**A survey of crystals of two elements for a chosen transverse speed of sound**

We search among 15 crystals of two elements for one whose transverse speed of sound equals 4.6 km/s to within 0.1 km/s. Each candidate is calculated in turn, using rev-vdW-DF2 in VASP. The mean atomic mass is already known for every candidate, and the table below lists it.

```
candidate   structure  mean atomic mass (u)
LiGa3      Cu3Au type                    54
TiS2             Pa-3                    37
GeSe        NiAs type                    76
WO3            P6/mmm                    58
SnS         NiAs type                    75
As2O3           Fd-3m                    40
Zn3Mo      Cu3Au type                    73
TlI         CsCl type                   166
SiC          wurtzite                    20
AsN            Cmc2_1                    44
MgS         rock salt                    28
TiTe2            Pa-3                   101
SnS         rock salt                    75
AlNi        CsCl type                    43
CuTe        rock salt                    96
```

In earlier results for crystals of two elements, a higher mean atomic mass has mostly been accompanied by a lower transverse speed of sound. We use this trend to decide which of the candidates to examine. The first candidate is WO3, and its transverse speed of sound comes out as 4.2 km/s. The result falls short of the target. We therefore choose AsN, with its lower mean atomic mass of 44 u, and the calculation gives 2.6 km/s. The result for AsN moved away from the target, against the rule of thumb, so the mean atomic mass is clearly not all that counts. The search continues nonetheless. Since the value lies below the target, we turn to a crystal with a lower mean atomic mass, namely SiC with 20 u, and obtain 7.6 km/s. A linear estimate from the last two results places the target at a mean atomic mass of roughly 34 u. Among those left, TiS2, with 37 u, is nearest, and its result is 3.3 km/s. A straight line through the last two results puts the target at a mean atomic mass of about 32 u. Of the candidates left, MgS comes nearest, at 28 u, and it gives 4.6 km/s. Because this result meets the target of 4.6 km/s within the tolerance, this crystal is the one the search was after.